**A search of films that contain scandium for a given ionisation energy**

Exercise: which of 8 films that contain scandium has an ionisation energy of 5.376 eV, within 0.070 eV? The ionisation energy is calculated one candidate at a time with PBEsol in VASP.

For each candidate, the band gap from earlier calculations is:

| candidate | crystal structure | film | band gap (eV) |
|---|---|---|---|
| LiScTe4(001) | P2_1/c | 7.0 Å | 0.570 |
| LaScO3(10-10) | P6_3/mmc | 6.5 Å | 3.565 |
| ScAlIn2As4(11-20) | P3m1 | 10.6 Å | 1.136 |
| ScCuSe2(110) | I-42d | 6.0 Å | 1.160 |
| ScIn3N4(10-10) | – | 12 Å, Sc at the surface | 0.721 |
| Sc2GaInO6(10-10) | P-3m1 | 5.8 Å | 1.378 |
| Sc2GaInN4(110) | P4/mmm | 4.5 Å | 0.247 |
| YSc4N5(100) | C2/m | 13.9 Å | 0.244 |

For films that contain scandium, earlier results indicate that the ionisation energy is mostly higher where the band gap is larger. The choice of candidates follows this trend.

For YSc4N5(100), the first candidate, the calculation gives 3.849 eV. The result is below target, so a larger band gap is called for. Sc2GaInO6(10-10) has 1.378 eV and comes out at 5.929 eV. From the last two results, a linear estimate gives a band gap of roughly 1.077 eV. Among the candidates left, ScAlIn2As4(11-20) is nearest with 1.136 eV. The result is 5.046 eV. A straight line through the last two results puts the target at a band gap of about 1.226 eV. Of the remaining candidates, ScCuSe2(110) comes nearest (1.160 eV). It gives 5.402 eV. The result for ScCuSe2(110), 5.402 eV, satisfies the condition. The search ends after four runs.